We screen 14 crystals that contain bismuth for a band gap of 0.5 eV, with a tolerance of 0.1 eV. Each calculation uses PBE+D3(BJ) in Quantum ESPRESSO and treats a single candidate. Known values of the mean nearest-neighbour distance, from earlier calculations, are listed for each candidate in the table.

| candidate | structure | mean nearest-neighbour distance (Å) |
|---|---|---|
| Bi3Te2Se | P-3m1 | 3.033 |
| Bi2TeI | R-3m | 3.105 |
| BiSbTe2 | P3m1 | 3.051 |
| CaBiS2F | P4/nmm | 2.510 |
| AuBiCl4 | C2/m | 2.695 |
| Bi2Sb2Te3Se3 | R3m | 2.982 |
| BiBr3 | P-31m | 2.889 |
| BiSb5Te6 | P3m1 | 3.031 |
| Cs3Bi | Fm-3m | 4.012 |
| InBiSe3 | C2/m | 2.773 |
| InBi2SbSe6 | R3m | 2.833 |
| BiSb3Te6 | Cm | 3.045 |
| Bi3Se4 | R-3m | 2.911 |
| BiSeCl | Pnma | 2.839 |

Among crystals that contain bismuth, those with a larger mean nearest-neighbour distance mostly have a smaller band gap, according to earlier results. The search uses this trend. We start with InBi2SbSe6, which gives 0.3 eV. Since the value is below the target, we try InBiSe3, with a smaller mean nearest-neighbour distance of 2.773 Å. This gives 0.5 eV. The target, 0.5 eV, is thus met by this crystal. In total the search took two runs.